Task: find the biaxial strain in the (0001) plane at which the volume per atom of TiFe2 (P6_3/mmc) reaches 11.908 Å³, within 0.040 Å³. Calculations with SevenNet-l3i5 in SevenNet. Runs are available only at -4.5, -3, -1.5 and 0 %.

Start at 0 %. Result: 12.515 Å³. Because stretching a crystal usually gives it more volume, a value that is too high calls for a step toward −3 %. Run at −3 %: 11.884 Å³. At −3 %: 11.884 Å³. Meets 11.908 Å³. Search closed after two runs. Exactly 11.908 Å³ would lie near −2.89 %, interpolating between the runs.